This page records a search among 11 crystals of three elements for a mean nearest-neighbour distance of 1.90 Å (tolerance 0.03 Å). Each candidate was calculated individually with PBEsol as implemented in the unnamed code.

The following table gives the previously known mean atomic mass for every candidate.

```
candidate,structure,mean atomic mass (u)
Cd2SeS,I-42d,84
Al2InN3,P6_3mc,35
VCrB4,Pmma,24
Ca2MgS3,Cc,33
CuAu2Sb2,I4/mmm,140
HfTiGe2,P2_1/m,93
In3NiCu,P3m1,93
MnNi2Sb,Heusler,74
KYF4,R-3m,34
Mg2Zn3O5,R3m,32
Si4GeSn3,Cm,68
```

For crystals of three elements, earlier results indicate that the mean nearest-neighbour distance is mostly larger where the mean atomic mass is higher. The choice of candidates follows this tendency.

A first calculation on In3NiCu yields 2.62 Å.

The next candidate is VCrB4, selected for its lower mean atomic mass of 24 u, since the previous value was too high. Its result is 1.89 Å.

Since the value is within the tolerance, this crystal is identified as the one sought, and no further candidates need to be examined.